The aim here is to find the pressure at which AlIn3Cu4O8 (P2/m) has a minimum direct gap of 0.67 eV, within 0.01 eV. The minimum direct gap was calculated with WC in SIESTA. The crystal structures used here had been relaxed beforehand with r2SCAN. Runs could be performed only at 0, 2, 4 and 6 GPa.

We started at 0 GPa, which gives 0.55 eV.
Because the first run was made at an extreme setting and its value came out too low, the search can move in one direction only. With 4 GPa, the result is 0.64 eV.
The linear estimate based on the last two runs is about 5.3 GPa. At 6 GPa, the nearest setting available, the result is 0.67 eV.
That result lies within the tolerance, so the search stops after three runs.